The aim is a minimum direct gap of 3.32 eV for Y2Ti2O7 (Fd-3m), within 0.01 eV. The biaxial strain in the (111) plane required is searched for with SCAN in VASP 6.6.1. The crystal structures had been relaxed beforehand with r2SCAN. No settings other than -1.6, -0.8, 0, +0.8 and +1.6 % were considered in the runs.

Starting at -1.6 %, a value of 3.39 eV is obtained.

A value that is too high was obtained in the first run, which used the extreme setting. Only one side is therefore left, and 0 % is run next, giving 3.36 eV.

The target is estimated at about +2.13 % by a straight line through the last two points. A run at +1.6 %, the nearest available setting, gives 3.29 eV.

A straight line through the last two runs reaches the target at about +0.91 %. The nearest available setting, +0.8 %, gives 3.32 eV.

With this, the tolerance is satisfied. In total, four runs were made.